Which of 11 crystals of four elements has a mean nearest-neighbour distance of 2.2017 Å, within 0.0200 Å? The mean nearest-neighbour distance is calculated with AM05 in ABINIT 10.8.3, one candidate at a time.

Each candidate's mean atomic mass is known beforehand and is given here.

```
candidate           mean atomic mass (u)
GaBSbP (P3m1)                      58.32
Ba2ZrSnO6 (Fm-3m)                  58.06
Ba2ZrTiO6 (Fm-3m)                  50.97
GeSn2Te2Se (P-3m1)                107.37
AlBSbP (P3m1)                      47.63
AlInBN3 (P3m1)                     32.44
YAlBN3 (P3m1)                      28.12
Sr2ZrSnO6 (Fm-3m)                  48.12
ScAlBN3 (P3m1)                     20.79
AlGaBN3 (P3m1)                     24.92
InBSbP (P3m1)                      69.59
```

The choice is guided by earlier results for crystals of four elements, in which a higher mean atomic mass mostly coincides with a larger mean nearest-neighbour distance. For the first candidate, Ba2ZrTiO6, the mean nearest-neighbour distance comes out as 2.1732 Å. Being below the target, this calls for a higher mean atomic mass. GaBSbP, at 58.32 u, gives 2.1485 Å. The result for GaBSbP moved away from the target, against the rule of thumb, so the mean atomic mass is not all that counts. The search continues. Being below the target, this calls for a higher mean atomic mass. InBSbP, at 69.59 u, gives 2.1996 Å. This result lies within the tolerance, so this crystal is the one looked for.